Screening crystals that contain tungsten for a target density of states near the Fermi level

I looked for a density of states near the Fermi level of 0.270 states/eV per atom, within 0.020 states/eV per atom, among 13 crystals that contain tungsten. Each candidate was calculated in turn, using PW91 in SIESTA. Before these runs, the structures were relaxed with a different method, PBEsol.

The mean atomic mass is already known for every candidate. Here it is:

| candidate | structure | mean atomic mass (u) |
|---|---|---|
| Ti3WSi4 | Pmm2 | 54.97 |
| TiWO5 | Amm2 | 44.53 |
| WSiC2 | P3m1 | 58.99 |
| HfWN2 | P4/mmm | 97.59 |
| WMoSi3Ge | P4mm | 72.78 |
| Zr2V2ReW | C2/m | 109.06 |
| ZrWN2 | P-3m1 | 75.77 |
| WMoSi3Ge | Cm | 72.78 |
| TaWMoP3 | P3m1 | 92.28 |
| TaWMoAs3 | P3m1 | 114.25 |
| W4N3 | I4/mmm | 111.05 |
| WSO | Cmmm | 77.30 |
| TiWN2 | P-6m2 | 64.93 |

Earlier results for crystals that contain tungsten show that those with a higher mean atomic mass mostly have a higher density of states near the Fermi level. I used that to pick the next candidate.

TaWMoP3 came first, with a result of 0.447 states/eV per atom. The value was too high, so the next candidate needed a lower mean atomic mass. WMoSi3Ge (Cm) has 72.78 u. Its result was 0.106 states/eV per atom. Drawing a straight line through the last two points gives a mean atomic mass of roughly 82.16 u. WSO, at 77.30 u, is the nearest one left. It gave 0.351 states/eV per atom. The last two results, on a straight line, call for a mean atomic mass near 75.81 u. Among the remaining crystals, ZrWN2 is closest with 75.77 u. Its result was 0.278 states/eV per atom. That matches 0.270 states/eV per atom within the tolerance. This is the one. It took four runs.